To find a crystal with a Young's modulus of 46.9 GPa (within 9.0 GPa) among 10 crystals that contain tin, I ran r2SCAN+D3(BJ) calculations in VASP, one candidate after another. From earlier calculations, the mean nearest-neighbour distance of each candidate is as follows:

| candidate | structure | mean nearest-neighbour distance (Å) |
|---|---|---|
| Si2SnC | I-42d | 2.1085 |
| SnSeS | P-3m1 | 2.6410 |
| CdSnAs2 | P-4m2 | 2.6244 |
| AlSnPS | P3m1 | 2.4219 |
| CaSnO3 | cubic perovskite | 2.1707 |
| SnAs | rock salt | 2.8544 |
| SnI4 | P-43m | 2.6845 |
| Si4GeSnC2 | I-4 | 2.0711 |
| SnBr4 | P-43m | 2.4560 |
| SnCl4 | P-43m | 2.2980 |

Among crystals that contain tin, a larger mean nearest-neighbour distance usually goes with a lower Young's modulus, at least in earlier results. That steered which candidates I picked.

1. First up was CdSnAs2, at 65.5 GPa.
2. Being above the target, this pointed towards a larger mean nearest-neighbour distance, so I took SnI4 next, with a mean nearest-neighbour distance of 2.6845 Å, and got 8.7 GPa.
3. A linear estimate from the last two points suggests a mean nearest-neighbour distance of roughly 2.6441 Å. The closest remaining candidate is SnSeS at 2.6410 Å, which gave 53.1 GPa.

This crystal fits the target, so no further candidates needed checking.